**Finding a crystal with a given ionisation energy among films with (001) faces**

The aim is to find, among 12 films with (001) faces, one with an ionisation energy of 5.6 eV, within a tolerance of 0.1 eV. The calculations use PBEsol in VASP and are done one candidate at a time. We already have the mean nearest-neighbour distance of every candidate from earlier calculations. These values are:

| candidate | crystal structure | film | mean nearest-neighbour distance (Å) |
|---|---|---|---|
| Sc2InN3(001) | Immm | 14.4 Å | 2.17 |
| TiO2(001) | I4_1/amd | 12.0 Å | 1.93 |
| HfO2(001) | Pbca | 5.0 Å | 2.00 |
| LiInSi2O6(001) | C2/c | 7.6 Å | 1.69 |
| TaAgS3(001) | Pnma | 18.4 Å | 2.36 |
| LiGaO2(001) | P4_12_12 | 8.0 Å | 1.83 |
| Cu2S(001) | – | 8 Å, Cu at the surface | 2.20 |
| Hf3TiO8(001) | Immm | 10.1 Å | 1.97 |
| Mg2ZnO3(001) | C2/m | 17.0 Å | 2.06 |
| Zn3Cd2F10(001) | – | 8 Å, Cd at the surface | 2.01 |
| RuSe2(001) | Pa-3 | 6.0 Å | 2.39 |
| ZnSnO3(001) | C2/m | 22.6 Å | 1.97 |

The choice is guided by what earlier results show for films with (001) faces: where the mean nearest-neighbour distance is larger, the ionisation energy is mostly lower.

For the first candidate, RuSe2(001), the ionisation energy comes out as 4.9 eV.

The value lies below the target. The next candidate, Cu2S(001), has a smaller mean nearest-neighbour distance of 2.20 Å and yields 4.7 eV.

The rule of thumb fails for Cu2S(001), whose result lies further from the target. So the mean nearest-neighbour distance is not the only thing that counts. We continue the search. Since the value falls short of the target, Mg2ZnO3(001) was taken next because of its smaller mean nearest-neighbour distance of 2.06 Å. The result is 5.6 eV.

This crystal is the one the search was for. It took three runs to find it.